Target: a surface energy of 0.43 J/m² within 0.03 J/m², among 9 films that contain titanium. Each candidate was calculated individually with CHGNet 0.3.0 using the chgnet package. For each candidate, the mean nearest-neighbour distance is available from earlier calculations and is given in the following table.

```
candidate	crystal structure	film	mean nearest-neighbour distance (Å)
ZrTi2C3(10-10)	P-3m1	11.0 Å	2.10
TiAl4(001)	Immm	21.1 Å	2.75
TiRuO4(010)	Cmmm	6.7 Å	1.89
TiO(100)	C2/m	14.1 Å	1.97
TiSiGe(110)	F222	6.3 Å	2.43
TiSi2(110)	Fddd	8.2 Å	2.47
TiTaAl8(110)	P2/m	7.6 Å	2.70
TiNbO4(100)	I-4m2	3.9 Å	1.92
Li2TiCoO4(010)	C2/m	5.9 Å	1.92
```

For films that contain titanium, earlier results indicate that the surface energy tends to be higher when the mean nearest-neighbour distance is larger. This was used to select the next candidate.

The search starts with TiO(100), which gives 0.73 J/m².

The result is too high. The next candidate, TiRuO4(010), has a smaller mean nearest-neighbour distance (1.89 Å) and gives 0.37 J/m².

The value lies below the target. TiNbO4(100), whose mean nearest-neighbour distance is larger at 1.92 Å, was calculated next and gives 0.44 J/m².

This crystal meets the criterion, and the search stops here.